Calculations with PBE in VASP seek the biaxial strain in the (001) plane at which the density of MgAlNi6C2 (P4/mmm) equals 6.37 g/cm³, within 0.02 g/cm³. The possible settings are -1.5, 0, +1.5 and +3 %. Values between them were not calculated.

A first calculation at 0 % yields 6.49 g/cm³.

The result so far was too high. Since stretching a crystal usually lowers its density, the next run used +3 %. It gave 6.23 g/cm³.

By a linear estimate, the target lies at about +1.4 %. The run is made at +1.5 %, the nearest possible setting. It yields 6.36 g/cm³.

The value is within the tolerance of the target, so the search stopped.

The runs are collected in the table below. They are listed in the order in which they were carried out.

| strain (%) | density (g/cm³) |
|---|---|
| 0 | 6.49 |
| 3 | 6.23 |
| 1.5 | 6.36 |